To find a crystal among 13 crystals that contain zirconium with a density of states near the Fermi level of 0.97 states/eV per atom, within 0.03 states/eV per atom, the candidates were calculated one by one with PBE, using CP2K.

Before the search, the volume per atom of every candidate was available from earlier work, and these values were tabulated as follows.

```
candidate   structure  volume per atom (Å³)
ZrRuSi2        P4/mmm                 15.30
ScZrTaV          Pmm2                 19.23
ZrVC2            R-3m                 10.88
Zr2Ni          I4/mcm                 18.40
ZrSiGe           Fdd2                 17.59
Zr3CN2         I4/mmm                 12.41
Zr2TiNbSi4       Pmmm                 16.73
Zr2NiPd        P4/mmm                 17.82
Zr4Hf3Sn         Pmm2                 23.02
ZrTi2N3         P-3m1                 10.43
Zr2TiNbSi4         Pm                 16.53
ZrNbCN         P4/mmm                 11.70
Zr2RuN3         P-3m1                 11.21
```

The choice was guided by earlier results for crystals that contain zirconium, in which a larger volume per atom mostly went with a higher density of states near the Fermi level.

Starting with ZrSiGe, the density of states near the Fermi level was found to be 0.34 states/eV per atom.

The value fell short of the target, and Zr4Hf3Sn, whose volume per atom of 23.02 Å³ was larger, was calculated next. It gave 0.97 states/eV per atom.

With this result the crystal being looked for had been found, after two runs.